## Finding the biaxial strain in the (100) plane that gives CdSiAs2 (I-42d) a chosen minimum direct gap

The aim is to find the biaxial strain in the (100) plane at which CdSiAs2 (I-42d) has a minimum direct gap of 0.553 eV, within 0.007 eV. The runs were made with PBEsol in the unnamed plane-wave code. The choice is limited to -1, 0, +1 and +2 %, since these are the only settings at which runs can be made.

The search starts at 0 %, with a result of 0.602 eV.

This is too high. With only one run, the direction is not yet known, so a second run is made at +1 %. It gives 0.554 eV. This meets the target of 0.553 eV within the tolerance, and no further runs are needed.